## The longitudinal speed of sound across crystals that contain bismuth: locating a target value

Sequential MACE-MPA-0 calculations in MACE are used to identify, among 10 crystals that contain bismuth, a crystal with a longitudinal speed of sound of 3.1 km/s within 0.1 km/s.

The mean nearest-neighbour distance of the candidates, known from previous calculations, is listed below.

| candidate | mean nearest-neighbour distance (Å) |
|---|---|
| BaSrMg4Bi4 (P-3m1) | 3.0758 |
| Al4Bi3AsO12 (R3m) | 1.9218 |
| NaNdBiI (P4/mmm) | 3.2406 |
| Ca8Bi3PO2 (Amm2) | 2.6714 |
| AgAuBi2 (Immm) | 2.9416 |
| K2TaBiO6 (Amm2) | 2.1651 |
| Li2VBiO6 (P4/m) | 2.0239 |
| Bi2Sb2Te4SeS (Cm) | 2.9816 |
| LaBi3O8 (Cm) | 2.1599 |
| ScRuBi2O6 (P4/mmm) | 2.1601 |

Previous results for crystals that contain bismuth establish a tendency for the longitudinal speed of sound to be lower where the mean nearest-neighbour distance is larger. The search makes use of this.

Starting with Ca8Bi3PO2, the longitudinal speed of sound is 4.3 km/s. This is above the target, so the next candidate has a larger mean nearest-neighbour distance: BaSrMg4Bi4, with a mean nearest-neighbour distance of 3.0758 Å. It gives 3.3 km/s. A linear estimate in mean nearest-neighbour distance gives about 3.1567 Å. The best match left is NaNdBiI (3.2406 Å), with 3.1 km/s. This crystal meets the criterion. The search ends after three runs.